**W (bcc): setting the density by biaxial strain in the (001) plane**

For W (bcc), runs with PET-OMat-S in UPET 0.3.1 search for the biaxial strain in the (001) plane that brings the density to 19.103 g/cm³, within 0.050 g/cm³. At settings other than -2, -1, 0, +1 and +2 %, no runs can be done.

The search begins at 0 %, with a result of 18.881 g/cm³.

The value so far is too low. Since stretching a crystal usually lowers its density, the next run moves to −1 %, which gives 19.111 g/cm³.

The target of 19.103 g/cm³ is met within the tolerance, and the search is complete after two runs.